## Finding the biaxial strain in the (001) plane that gives MgZrO3 (Cm) a chosen band gap

I want to find the biaxial strain in the (001) plane at which MgZrO3 (Cm) has a band gap of 4.879 eV, within 0.010 eV. For this I use HSE06@PBE in GPAW. The geometries used here come from an earlier relaxation with r2SCAN, which is a different method. Runs are possible at -3.6, -2.4, -1.2 and 0 %, and at no other settings.

My first calculation is at -3.6 %. It gives 4.669 eV.

My first run used a setting at one end of the range, and the value came out too low. That leaves settings on one side only, so I try -2.4 % next, which gives 4.784 eV.

A straight line through the last two runs reaches the target at about -1.4 %. The nearest setting available is -1.2 %, which gives 4.877 eV.

This is near enough to 4.879 eV, and the search is finished.